Screening films that contain silicon for a target work function

Among 11 films that contain silicon, we look for a work function of 5.0 eV, to within 0.1 eV, running PBEsol in the unnamed code for one candidate after another.

Listed below is the mean nearest-neighbour distance for each candidate, taken from earlier calculations.

| candidate | crystal structure | film | mean nearest-neighbour distance (Å) |
|---|---|---|---|
| Ni2Pd3PtSi3(010) | Amm2 | 10.6 Å | 2.333 |
| HfSi4C5(100) | I-4 | 3.5 Å | 1.771 |
| CoNi2RuSi2Ge2(001) | – | 9 Å, Ru at the surface | 2.351 |
| ZrHfCo4Si4(010) | C2/m | 3.7 Å | 2.301 |
| Ni3Pd2PtSi3(010) | Amm2 | 21.0 Å | 2.335 |
| SiC4(10-11) | R-3m | 4.8 Å | 1.519 |
| ZrHf3Ta2Si4(100) | – | 14 Å, Zr at the surface | 2.565 |
| Co3Ru3Si3Ge2Sn(100) | – | 14 Å, Sn at the surface | 2.341 |
| LaPt2SiGe(010) | Pmm2 | 10.8 Å | 2.572 |
| TiNbSi4(0001) | – | 9 Å, Ti at the surface | 2.559 |
| NiPtSi2(010) | Pmc2_1 | 5.8 Å | 2.299 |

Among films that contain silicon, earlier results show that a larger mean nearest-neighbour distance mostly goes with a smaller work function, and the choice follows this.

1. A first calculation, for NiPtSi2(010), returns 4.8 eV.
2. That is too low, so a crystal with a smaller mean nearest-neighbour distance is next: HfSi4C5(100), whose mean nearest-neighbour distance is 1.771 Å. It gives 4.4 eV.
3. Contrary to the rule of thumb, HfSi4C5(100) takes the result away from the target, showing that mean nearest-neighbour distance is not the whole story. Searching continues. Since the result falls short of the target, SiC4(10-11) follows, with a smaller mean nearest-neighbour distance of 1.519 Å, and yields 4.9 eV.

The search ends here, after three runs: this crystal meets the target, 5.0 eV.